Task: tune the pressure until SnS2 (CdI2 type) has a mean nearest-neighbour distance of 2.552 Å, within 0.002 Å. All runs are PET-OMat-S+D3(BJ) in UPET 0.3.1. The available settings are limited to 0, 1.5, 3, 4.5 and 6 GPa, and the answer must be sought among these.

Starting point 0 GPa, result 2.582 Å.

The value so far is too high. Since pressure usually brings the atoms closer together, the next run uses 3 GPa, which gives 2.566 Å.

From a straight line through the two latest results, the target should be near 5.6 GPa. At 6 GPa, the closest option, the result is 2.551 Å.

Close enough to 2.552 Å, so we're done.

Below is the full list of runs described above, kept in run order.

```
pressure (GPa)	mean nearest-neighbour distance (Å)
0	2.582
3	2.566
6	2.551
```